We want the biaxial strain in the (001) plane that brings the maximum zone-centre phonon frequency without LO shift of Cu2ZnSnS4 (I-4) to 321.8 cm⁻¹, give or take 0.8 cm⁻¹. Calculations with PBEsol, run in the unnamed plane-wave code, are used to find it. The set-up allows 0, +1.2, +2.4 and +3.6 % only, so any answer has to come from one of these.

First run at 0 %: 338.9 cm⁻¹.

As the opening run used the end-most setting and the result was too high, the search can only go one way from here. +1.2 % gave 333.5 cm⁻¹.

Drawing a straight line through the last two points puts the target near +3.8 %. We run the nearest available setting, +3.6 %, and get 322.3 cm⁻¹.

This meets the target of 321.8 cm⁻¹ to within the tolerance, and the search ends.